Which of 9 point defects in crystals that contain bismuth has a defect formation energy of 2.1 eV, within 0.1 eV, is examined here with rev-vdW-DF2 in VASP, the defect formation energy being calculated for one candidate at a time.

The following table lists the candidates together with their maximum shift of a host atom, taken from earlier calculations.

```
candidate    crystal structure                                            defect  max. shift of a host atom (Å)
BiC2O3                    C2/m                       C vacancy, cell of 35 atoms                           0.98
BiI                       C2/m         I vacancy (site 1 of 2), cell of 23 atoms                           0.48
Bi3TeSe2                  P3m1        Se vacancy (site 3 of 4), cell of 35 atoms                           0.21
Ge2Bi2Te5                P-3m1                 Ge interstitial, cell of 37 atoms                           0.29
Ge2BiSb3Te8                 Pm        Te vacancy (site 6 of 8), cell of 27 atoms                           0.36
Bi2Sb2Te3S3                R3m  Te-on-S antisite (site 3 of 3), cell of 30 atoms                           0.13
BiSCl                     Pnma                      Bi vacancy, cell of 23 atoms                           2.26
GeBiSbTe4                  R3m               Sb-on-Bi antisite, cell of 28 atoms                           0.10
SnBiSbTe4                  R3m                 Te interstitial, cell of 29 atoms                           1.57
```

In earlier results for point defects in crystals that contain bismuth, crystals with a larger maximum shift of a host atom were mostly found to have a higher defect formation energy, and this was taken into account in choosing the next candidate. The first candidate is the Te-on-S antisite in Bi2Sb2Te3S3, for which a defect formation energy of 0.4 eV is obtained. The value is too low, and the Te interstitial in SnBiSbTe4, having a larger maximum shift of a host atom of 1.57 Å, is therefore examined. It gives 2.0 eV. This crystal meets the target within the tolerance and is thus the one being looked for.